### Selecting among crystals that contain vanadium by elastic constant C13

Which of 10 crystals that contain vanadium has an elastic constant C13 of 195.27 GPa, within 5.00 GPa? Calculations in UPET 0.3.1 with PET-OMat-S answer this, one candidate after another. For each candidate, earlier calculations provide the formation energy. The table collects these values.

```
candidate  structure  formation energy (eV/atom)
TiVMnCo         P4mm                      −0.301
VSiGe         P4/nmm                      −0.243
TaNb2VN4         R3m                      −0.952
VIr6Re         P-6m2                      −0.356
VCrN2         P4/mmm                      −0.735
VMoN2           P312                      −0.802
VCrP2          P-3m1                      −0.677
Ta4V6SiPb      P-3m1                      −0.081
VSi2          P6_422                      −0.482
Y3V3Tl2C2      P-4m2                      −0.100
```

Within crystals that contain vanadium, crystals with a higher formation energy mostly show a lower elastic constant C13. This comes from earlier results. It guides which candidate we try.

The first crystal tried is Y3V3Tl2C2. The result is 42.07 GPa.

The result is too low. The search moves to a lower formation energy. The next candidate is TaNb2VN4, at −0.952 eV/atom. It yields 205.29 GPa.

A linear estimate suggests a formation energy of about −0.900 eV/atom. No remaining candidate is closer to this than VMoN2, at −0.802 eV/atom. The calculation gives 197.08 GPa.

This crystal meets the target within the tolerance. No further candidates are needed.